Among 15 crystals of three elements, we look for one with a band gap of 4.159 eV, within 0.100 eV. Each candidate is calculated in turn, using BLYP in Quantum ESPRESSO 7.5. We take the structures as relaxed with r2SCAN, a separate method from the one behind the tabulated values.

We already have the mean atomic mass for all candidates. These values are listed here.

```
candidate         mean atomic mass (u)
Zn2TeS (Cm)                       72.6
AlGa2P3 (P3m1)                    43.2
HgPb2Se3 (Immm)                  142.0
PbSb2O6 (P-31m)                   60.7
NaTaP2 (R-3m)                     66.5
Ba3WO6 (R-3)                      69.2
TaNbP2 (P4/mmm)                   84.0
AlInAs2 (R3m)                     72.9
NaNbO3 (R-3)                      32.8
Pd6SiGe2 (P-6)                    90.2
CsRbAu2 (P4/mmm)                 153.1
HgPb2Te3 (Immm)                  166.3
InAgI2 (I4/mcm)                  119.1
TaNb5N6 (Amm2)                    60.8
TaNbN2 (Pc)                       75.5
```

Earlier results for crystals of three elements show that those with a higher mean atomic mass mostly have a smaller band gap. This guides the choice of the next candidate. For the first candidate, TaNbP2, the calculation gives 0.000 eV. That is too low, so next we take a crystal with a lower mean atomic mass: NaNbO3, whose mean atomic mass is 32.8 u. It gives 4.138 eV. The search is therefore over: this crystal meets the requirement.